The question: which of 9 crystals that contain indium has a density of 5.113 g/cm³, within 0.200 g/cm³? The density is calculated with PET-OMat-S in UPET 0.3.1, one candidate at a time. For each candidate, the mean atomic mass is already known:

```
candidate	structure	mean atomic mass (u)
InAgSn2	P-6m2	115.0
Lu6ZnInC2	P4/mmm	125.4
InPS3	Immm	48.4
Y3Al2InN6	P31m	43.3
AlGa2In2N5	I-4m2	46.6
Li2InPb	P6_3/mmc	84.0
InPdSn	P3m1	113.3
Al2InB3Sb5As	P1	73.7
Al2InP3	P3m1	43.6
```

Among crystals that contain indium, a higher mean atomic mass mostly goes with a higher density. Earlier results show this. It guides which candidate to try next. The search begins with InPdSn, which gives 8.482 g/cm³. Too high. The next choice is Al2InB3Sb5As, whose mean atomic mass is lower, at 73.7 u. Its result is 5.119 g/cm³. This is the crystal we wanted. No further candidates are needed.